Finding the pressure at which LiAlO2 (R-3m) reaches a given lattice parameter c

In this exercise we look for the pressure at which LiAlO2 (R-3m) has a lattice parameter c of 13.9187 Å, within 0.0080 Å. The calculations are done with rigid-ion Morse in LAMMPS. We are restricted to the settings 0, 1.5, 3 and 4.5 GPa, and no other runs can be performed.

Our first run is made at 4.5 GPa, and it gives 13.8140 Å. So far the value is too low. Since pressure usually shortens the lattice parameters, the next setting should lie on the side that corrects this, and we therefore try 3 GPa, which gives 13.8658 Å. Drawing a straight line through the last two results, we expect the target near 1.5 GPa. We therefore run at 1.5 GPa, the closest setting available, and obtain 13.9206 Å. The result lies within the tolerance, and the search for 13.9187 Å is complete after three runs.